# Adjusting the pressure to reach a target change in volume per atom in Si3C2 (Imm2)

For Si3C2 (Imm2), a change in volume per atom of −12.988 % is wanted, with a tolerance of 0.400 %. The pressure is changed from run to run, and the change in volume per atom is calculated each time with PBE in SIESTA. Runs are restricted to a fixed set of settings, namely 5, 10, 15 and 20 GPa.

A value of −4.583 % is found in the first run, which is made at 5 GPa. The first run was made at an end of the range, and the value obtained was too high. Only the settings on one side therefore remain, so 10 GPa is tried next. It gives −7.828 %.

From the last two runs, a straight line gives about 18.0 GPa for the target. The closest available setting, 20 GPa, is chosen, and −13.054 % is found. The target is therefore met within the tolerance, and the search ends here after three runs.